## Lattice parameter b of TiMoTe2Se2 (Pm) as a function of pressure

The pressure at which the lattice parameter b of TiMoTe2Se2 (Pm) reaches 3.4249 Å, within 0.0010 Å, is sought by calculations with PBE+D3(BJ) in GPAW. The available settings are limited to 0, 0.5, 1 and 1.5 GPa.

A first run is made at 0 GPa and gives 3.4510 Å. The value obtained so far is too high. Since pressure usually shortens the lattice parameters, 1 GPa was run next, and 3.4336 Å was obtained. A linear estimate from the last two runs places the target at about 1.50 GPa. The run is made at 1.5 GPa, the nearest available setting, and gives 3.4253 Å. The tolerance is met, and the search is concluded after three runs.